The question addressed here is what pressure gives CsPt2Se3 (R-3m) a lattice parameter a of 7.36 Å, allowing a deviation of 0.01 Å. It is answered by calculations with PBE in CP2K. The available settings are limited to 0, 2, 4 and 6 GPa.

Starting at 0 GPa, the calculation returns 7.57 Å. The result up to this point is too high. Given that pressure usually shortens the lattice parameters, the setting 4 GPa is taken next, and it gives 7.42 Å. A straight line through the last two runs reaches the target at about 5.6 GPa. The nearest available setting, 6 GPa, gives 7.36 Å. This value meets the target within the tolerance, and the search is therefore complete.